In this exercise, the biaxial strain in the (001) plane is varied until the density of GaAlP2 (Cm) lies within 0.005 g/cm³ of 3.200 g/cm³. The density is calculated with PET-MAD-S 1.6 in UPET 0.3.1. You may choose from -0.8, 0, +0.8 and +1.6 %, and no other settings are possible.

Starting at +1.6 %, the result is 3.166 g/cm³. So far the result is too low, and it is known that stretching a crystal usually lowers its density. The search therefore continues with 0 % and obtains 3.231 g/cm³.

From a linear estimate based on the last two runs, the target lies near +0.76 %. The closest setting we can use is +0.8 %, giving 3.197 g/cm³. The target of 3.200 g/cm³ is now met within the tolerance, and the search is complete.